We sought to identify which of 16 crystals that contain sulfur has a minimum direct gap of 3.80 eV, to within 0.10 eV, by calculating the minimum direct gap of one candidate at a time with PBE0@PBE in GPAW 26.7.0. The crystal structures used in these calculations had previously been relaxed with PBEsol.

For each candidate the mean atomic mass is already available, and the values are listed below.

\begin{tabular}{lr}
\hline
candidate & mean atomic mass (u) \\
\hline
BaSn2PbS4 (C2/m) & 88.77 \\
Mg2TeS (P3m1) & 52.07 \\
Li2H6SeSO10 (P1) & 14.55 \\
Zn2Be2Te3S (Cm) & 70.46 \\
MgZnHgS3 (P3m1) & 64.41 \\
AgBiSCl2 (Cmcm) & 83.96 \\
MgZn2SeS2 (P3m1) & 49.69 \\
In2TeS (Pmn2\_1) & 97.32 \\
GaBiS3 (P2\_1/m) & 74.98 \\
W3MoS12 (P4) & 64.51 \\
NaS (P6\_3/mmc) & 27.52 \\
ZnCd3S4 (P3m1) & 66.36 \\
Y3AlCdS7 (P6\_3) & 52.54 \\
LuTlS2 (R-3m) & 110.87 \\
Mg2Zn2SeS3 (P3m1) & 44.32 \\
Mg2SeS (P-4m2) & 39.91 \\
\hline
\end{tabular}

In previous work on crystals that contain sulfur, crystals with a higher mean atomic mass were found for the most part to have a smaller minimum direct gap. This observation informed the order in which candidates were examined.

We began with In2TeS, for which the minimum direct gap was calculated to be 2.13 eV.

To raise the value, a candidate with a lower mean atomic mass was selected. MgZnHgS3, with 64.41 u, gave 2.64 eV.

Since the value was too low, Mg2SeS was calculated next, its mean atomic mass of 39.91 u being lower. The result was 4.49 eV.

Linear estimation from the two most recent results points to a mean atomic mass of about 49.05 u. Among the remaining crystals, MgZn2SeS2, with 49.69 u, is closest and gave 3.64 eV.

A linear estimate based on the two latest results puts the target near a mean atomic mass of 47.85 u. The nearest remaining candidate is Mg2Zn2SeS3, with 44.32 u, which yielded 3.78 eV.

As the value lies within the tolerance, this is the crystal sought, found after five runs.